Screening of films with (0001) faces for a target ionisation energy

One of 14 films with (0001) faces is to be identified whose ionisation energy comes to 8.885 eV, within 0.200 eV. The candidates are calculated in turn with r2SCAN in GPAW 26.7.0.

Earlier calculations provide the band gap for all candidates. These values are collected below.

| candidate | crystal structure | film | band gap (eV) |
|---|---|---|---|
| MgSiO3(0001) | R-3 | 4.6 Å | 3.757 |
| Lu2S3(0001) | R-3c | 12.0 Å | 2.691 |
| Ge(0001) | P6_3/mmc | 6.7 Å, H-capped | 1.048 |
| Na3Bi(0001) | P6_3/mmc | 14.4 Å | 0.471 |
| Sn3N4(0001) | P6_3/m | 5.2 Å | 0.180 |
| Sr3CrN3(0001) | P6_3/m | 5.2 Å | 0.496 |
| SiO2(0001) | P3_221 | 7.3 Å | 4.421 |
| Te(0001) | P3_121 | 6.0 Å | 0.326 |
| Ge4Br(0001) | – | 13 Å, H-capped, Br at the surface | 0.170 |
| Si2Ge2H(0001) | – | 13 Å, H-capped, H at the surface | 0.933 |
| B6P(0001) | R-3m | 7.9 Å | 1.456 |
| GeO2(0001) | P3_221 | 5.7 Å | 2.726 |
| Ge3N4(0001) | P6_3/m | 7.7 Å | 1.157 |
| BeF2(0001) | P3_121 | 12.2 Å | 7.951 |

Earlier results for films with (0001) faces show that those with a larger band gap mostly have a higher ionisation energy. This guides the choice of the next candidate.

Starting with Lu2S3(0001), one obtains 7.518 eV. Since the value is too low, the search moves to a larger band gap and takes MgSiO3(0001) (3.757 eV), which yields 4.611 eV. Against the expected tendency, MgSiO3(0001) lies further from the target than the previous candidate. The band gap is thus not the only factor, and the search goes on. Since the value is too low, the search moves to a larger band gap and takes BeF2(0001) (7.951 eV), which yields 10.149 eV. This is too high, so a crystal with a smaller band gap is taken next: SiO2(0001), with a band gap of 4.421 eV. It gives 8.771 eV. This is the crystal that was looked for, and the search stops here.